Which of 12 crystals that contain cadmium has an elastic constant C33 of 89 GPa, within 4 GPa? Candidates are calculated one at a time with SevenNet-0 in SevenNet 0.13.0.

The table below gives the formation energy of each candidate. All values come from earlier calculations.

```
candidate    structure  formation energy (eV/atom)
CdGeP2           I-42d                     -0.1148
Cd2TeSe         P4/mmm                     -0.3721
MgZrCdGeO6          R3                     -2.2433
Cd4HgO5           I4/m                     -0.8708
HgCdSe2           P3m1                     -0.4169
CdPbO3             R-3                     -0.9934
Cd2Ge2N3Cl3         R3                     -0.2121
AlGaCdSe4          I-4                     -0.7292
Zn4CdS5          I-4m2                     -0.7685
ZnCdGeSnO6          R3                     -1.5112
Mg2Cd2TeSe3       P3m1                     -0.8582
CdPtF6            R-3m                     -1.5571
```

Earlier results for crystals that contain cadmium show that those with a higher formation energy mostly have a lower elastic constant C33. This guides the choice among the candidates. Starting with CdPbO3, the result is 127 GPa. Too high a result calls for a higher formation energy. The candidate AlGaCdSe4, at -0.7292 eV/atom, gives 43 GPa. The last two results, joined by a straight line, point to a formation energy of about -0.8739 eV/atom. Cd4HgO5 is nearest among those left (-0.8708 eV/atom) and gives 174 GPa. A straight line through the last two results puts the target at a formation energy of about -0.7789 eV/atom. Of the remaining candidates, Zn4CdS5 comes nearest, with -0.7685 eV/atom. It gives 92 GPa. This crystal is the one that was sought. Its value matches the target of 89 GPa within the tolerance.